### Finding the biaxial strain in the (010) plane that gives AlGa2P3 (C222) a wanted in-plane stress

Here we search for the biaxial strain in the (010) plane that gives AlGa2P3 (C222) an in-plane stress of -3.6 GPa, within 0.3 GPa, using GFN1-xTB in tblite. The choice is limited to -3, -1.5, +1.5 and +3 %, the only settings at which runs can be made.

At +1.5 %, the first result is 1.5 GPa.
So far the result is too high. We know that more stretching needs more tensile stress, so we move to -1.5 % and get -1.7 GPa.
From the last two runs, a linear estimate puts the target at about -3.3 %. At -3 %, the nearest available setting, the result is -3.5 GPa.
This meets the target within the tolerance, and the search ends.